You wanted to know at which thickness of a film with (100) faces Al2B3As5 (C2) has a band gap of 1.037 eV, to within 0.020 eV. I ran r2SCAN in VASP 6.6.1 at several settings to find out. Runs are possible at 4.1, 8.2, 12.4 and 16.5 Å and at no setting in between.

I started at 4.1 Å, which gave 0.478 eV. After the first result came back too low at an end of the range, the search could only go one way. 8.2 Å was next in line and returned 0.878 eV. The step was in the right direction but too short, so the next run was at 12.4 Å, giving 1.044 eV. That was close enough, so the search ended after three runs.

I have put every run mentioned above into the table below, listed in the order they were carried out.

```
thickness (Å)  band gap (eV)
4.1                    0.478
8.2                    0.878
12.4                   1.044
```